Which of 13 crystals that contain selenium has a minimum direct gap of 0.635 eV, within 0.080 eV? The minimum direct gap is calculated with PBEsol in the unnamed plane-wave code, one candidate at a time. The candidates are listed below together with their mean atomic mass, which is known beforehand.

```
candidate	structure	mean atomic mass (u)
Zn4TeSe2S	Pm	72
Ca3SiSe	P3m1	45
MgH2SeO5	C2/c	21
Zn2SeS	P-4m2	60
Ge2SnTe2Se	P1	100
AlSe	Pnnm	53
Mg4CdSe4S	Imm2	56
Cd2TeSe	R3m	108
LiAl3As2Se2	P-4m2	49
Al2Se3	P6_1	58
ZnBe2CdTe3Se	Cm	82
Zn3Hg2SeS4	I-4m2	80
BaZrSe3	Pnma	93
```

The choice of candidates is guided by a trend seen in earlier results for crystals that contain selenium, in which a higher mean atomic mass is mostly accompanied by a smaller minimum direct gap.

For LiAl3As2Se2, the first crystal examined, the result is 1.765 eV. The last result lies above the target, which points to a crystal with a higher mean atomic mass. Zn4TeSe2S, at 72 u, produces 0.895 eV. The target should lie near a mean atomic mass of 79 u, by a straight line through the last two results. Zn3Hg2SeS4 has 80 u, the nearest value left. The calculation gives 0.315 eV. No crystal emerged from this search. According to the results and the rule that steered it, the crystal in question ought to have a mean atomic mass of between 72 u and 80 u, but none of the candidates still untried lies there. The nearest value, 0.895 eV, belonged to Zn4TeSe2S.